Using MACE 0.3.16 and MACE-MPA-0, we look for the share of O replaced by S at which the calculated lattice parameter a of ScBO3 (R-3c) equals 5.93 Å, allowing a deviation of 0.06 Å. For this task, the runs have been set up at 0, 33.3, 66.7 and 100 % and at no other settings.

At 66.7 %, where we start, the calculation gives 5.19 Å. The value lies below the target. Since one run does not show the direction, we try 0 % next, which gives 4.78 Å.

That moved us away from the target, so the next run is on the other side, at 100 %. It gives 5.93 Å. Since the value now falls within the tolerance, no further runs are needed, and the search finishes after three runs.